To locate the shear strain between [001] and [110] giving a band gap of 1.35 eV (within 0.02 eV) for InP (zinc blende), a series of HSE06 calculations was run in VASP. The grid of settings comprised 0, +2.25, +4.5 and +6.75 % only.

The search began at 0 %, where the value was 1.40 eV. A value that was too high came from the first run, which used an extreme setting. The remaining settings all lay on one side, so +4.5 % was taken next, with a result of 1.23 eV.

According to a linear estimate based on the last two runs, the target lay at about +1.3 %. The next run was therefore made at +2.25 %, giving 1.32 eV. Between 0 % and +2.25 %, two adjacent settings, the results enclosed the target of 1.35 eV, but neither came within the tolerance. The closer of the two was +2.25 %, which gave 1.32 eV. By linear interpolation, the target would be reached at about +1.4 %.